## How the pressure controls the lattice parameter a of PbTiO3 (cubic perovskite)

Here the task is to find which pressure gives PbTiO3 (cubic perovskite) a lattice parameter a of 3.93 Å, within 0.01 Å, and PW91 calculations in SIESTA do the work. What we have to work with is a fixed set of settings, namely 0, 3, 6 and 12 GPa.

We start at 0 GPa, which gives 3.97 Å. The value so far is too high, and since pressure usually shortens the lattice parameters, the next setting to try is 3 GPa, which gives 3.95 Å.

Following a straight line through the last two results lands us near 6.0 GPa. Running at the closest setting, 6 GPa, we get 3.93 Å. So we have hit the target of 3.93 Å within the tolerance, and it took three runs in total.

The following table lists each of these runs, from the first one to the last.

| pressure (GPa) | a (Å) |
|---|---|
| 0 | 3.97 |
| 3 | 3.95 |
| 6 | 3.93 |